**The strain along [100] under uniaxial stress needed for a given transverse strain of BaNiSeO (Cmcm)**

This section finds the strain along [100] under uniaxial stress at which the transverse strain of BaNiSeO (Cmcm) comes to 0.291 %, within 0.030 %, using calculations with PBE in CP2K 2026.2. Calculations are available only at -1, -0.5, +0.5 and +1 %.

The search begins at +1 %, which gives -0.363 %. So far the value is too low. It is known that a crystal that is stretched in one direction usually shrinks across it, and this points to +0.5 % as the next setting. The calculation there gives -0.183 %.

The last two runs, joined by a straight line, point to about -0.82 %. The nearest setting on offer is -1 %. It gives 0.302 %. The target is reached within the tolerance, and the search finishes here.